At which biaxial strain in the (0001) plane does the in-plane stress of Hf2Ru2AsP (P-6) come to 7.0 GPa, within 0.7 GPa? I settle this with LDA calculations in VASP 6.6.1. The set of settings I can compute is fixed to -2, -1, +1 and +2 %, and no other setting can be checked.

I start at +1 %. The result is 3.4 GPa. The result so far is too low. Since more stretching needs more tensile stress, I move to +2 %, which gives 6.6 GPa. That meets the target of 7.0 GPa within the tolerance, and the search ends after two runs.